Finding the strain along [11-20] under uniaxial stress that gives FeO (NiAs type) the required density

To find the strain along [11-20] under uniaxial stress that gives FeO (NiAs type) a density of 6.101 g/cm³ (within 0.004 g/cm³), we ran a series of PBE calculations in the unnamed code. Only the settings 0, +1.5, +3 and +4.5 % can be used here, so any value in between has to be judged from these runs.

Starting at 0 %, we obtain 6.193 g/cm³. The current value is too high, and stretching a crystal usually lowers its density. This points to +3 % as the next setting. The run gives 6.136 g/cm³. Fitting a straight line to the last two runs gives about +4.8 %. The nearest available setting, +4.5 %, yields 6.103 g/cm³. This falls inside the tolerance, so no further runs are needed. In total the search took three runs.